Which of 11 crystals of space group R3m has a minimum optical phonon frequency of 53.41 cm⁻¹, within 2.00 cm⁻¹? The minimum optical phonon frequency is calculated with PET-OMat-S in UPET 0.3.1 for one candidate at a time.

For each candidate the bulk modulus is already known from earlier work of this kind and appears in the table that follows.

\begin{tabular}{lr}
\hline
candidate & bulk modulus (GPa) \\
\hline
Al5As3P2 & 73 \\
Ga6InSb4As3 & 46 \\
Ti3Mo2C2N3 & 270 \\
AlGa3InP5 & 73 \\
In3B2As5 & 61 \\
CdSiTeC & 44 \\
TiAl2Cu & 101 \\
GaIn4P5 & 60 \\
CdCuSe2 & 52 \\
Ga7As5P2 & 64 \\
Ta2GaC & 191 \\
\hline
\end{tabular}

Among crystals of space group R3m, a higher bulk modulus has mostly gone together with a higher minimum optical phonon frequency in earlier results, and the choice of candidates follows this trend. For In3B2As5, the first candidate, the calculated minimum optical phonon frequency is 28.93 cm⁻¹. Since the value is too low, TiAl2Cu is chosen next for its higher bulk modulus of 101 GPa. It yields 86.54 cm⁻¹. This is too high, so a crystal with a lower bulk modulus comes next: Ga7As5P2, with a bulk modulus of 64 GPa. It gives 34.56 cm⁻¹. This is too low, so a crystal with a higher bulk modulus comes next: Al5As3P2, with a bulk modulus of 73 GPa. It gives 54.77 cm⁻¹. It is thus the crystal that was looked for.